## Searching crystals of space group I4/mcm that contain sulfur for a given density

This section searches 11 crystals of space group I4/mcm that contain sulfur for a density of 7.044 g/cm³, with a tolerance of 0.100 g/cm³. The calculations use r2SCAN in the unnamed code and proceed candidate by candidate. We know the mean atomic mass of all candidates beforehand. It is given in the table.

```
candidate  mean atomic mass (u)
CsInS2                       78
HgPbS2                      118
MgPbS2                       74
RbInS2                       66
InAgS2                       72
TlS                         118
CdPbS2                       96
ZnPbS2                       84
InS                          73
KInS2                        55
BePbS2                       70
```

Among crystals of space group I4/mcm that contain sulfur, a higher mean atomic mass has mostly gone with a higher density in earlier results. The search uses this to choose among the candidates.

The search starts with CsInS2. The result is 4.220 g/cm³.

Too low a result points to a crystal with a higher mean atomic mass. The choice is HgPbS2, with 118 u. It yields 8.499 g/cm³.

The next candidate, CdPbS2, has a lower mean atomic mass of 96 u, since the last result was too high. It gives 7.002 g/cm³.

This value is close enough to the target of 7.044 g/cm³. The search among the crystals ends here.